Selection among crystals of two elements by density

Candidates: 13 crystals of two elements. The density of each is calculated in turn with HSE06 in the unnamed code until one reaches 12.959 g/cm³ within 0.500 g/cm³.

Each candidate's mean atomic mass is available in advance, as listed:

```
candidate  structure  mean atomic mass (u)
Co3Si       P6_3/mmc                 51.22
TiRh7          Fm-3m                 96.03
TaIr5           C2/m                190.34
TaPd5           C2/m                118.84
Pt3Ge         I4/mcm                164.47
Ni2Rh7         P-31m                 93.08
HfCo       CsCl type                118.71
SiGe5           Imm2                 65.21
Ag3Pd         I4/mmm                107.51
MgC2            C2/m                 16.11
TeO3            R-3c                 43.90
NbN        NiAs type                 53.46
Pd2B          I4/mcm                 74.55
```

Within crystals of two elements, earlier results link a higher mean atomic mass to a higher density in most cases. The selection relies on this.

1. The search starts with MgC2, which gives 2.211 g/cm³.
2. The result is below the target, so the next candidate has a higher mean atomic mass: TaPd5, at 118.84 u. It gives 13.085 g/cm³.

This crystal meets the target of 12.959 g/cm³ within tolerance. The search ends after two runs.